## Tuning the lattice parameter a of LuInCu2 (Heusler) by pressure

I ask at which pressure the lattice parameter a of LuInCu2 (Heusler) reaches 6.45 Å, within 0.02 Å, and answer it with PET-MAD-S 1.6 calculations in UPET 0.3.1. The available settings are limited to 0, 5, 10 and 15 GPa. No other settings can be run.

At 0 GPa the result is 6.49 Å. Because pressure usually shortens the lattice parameters, a value that is too high tells me which side to search. I choose 10 GPa and obtain 6.31 Å. The target lies between the results at 0 GPa and 10 GPa, so I run next at 5 GPa, between the two. It gives 6.39 Å. I end the search without a match. Between 0 GPa and 5 GPa, two neighbouring settings, the result passes 6.45 Å, yet both fall outside the tolerance. Of the two, 0 GPa comes closest with 6.49 Å. Interpolating linearly, I place the target at about 2.0 GPa.